Which of 12 crystals of space group P3m1 that contain sulfur has a band gap of 1.6 eV, within 0.1 eV? The band gap was calculated for one candidate at a time with PBEsol+D3(BJ) in SIESTA 5.4.2. The formation energy of each candidate is known from earlier calculations and is listed in the table below.

```
candidate   formation energy (eV/atom)
Cd2SeS                          -0.567
Zn3TeS2                         -0.548
Hg2SeS                          -0.244
Mg3Zn3Te5S                      -0.554
Hg3TeS2                         -0.186
In4Se3S                         -0.496
Ga4TeSeS2                       -0.545
Cd3TeS2                         -0.495
Zn3Cd3Te5S                      -0.239
Zn2SeS                          -0.672
Zn3Hg3Te5S                      -0.126
Zn3Pb3Te5S                      -0.122
```

Earlier results for crystals of space group P3m1 that contain sulfur show that those with a higher formation energy mostly have a smaller band gap. This tendency guides the choice of the next candidate.

For Cd2SeS, the first candidate, the calculated band gap is 0.7 eV.

The next candidate is Zn2SeS, selected for its lower formation energy of -0.672 eV/atom, since the previous value was too low. Its result is 1.6 eV.

This crystal meets the target within the tolerance and is the one sought.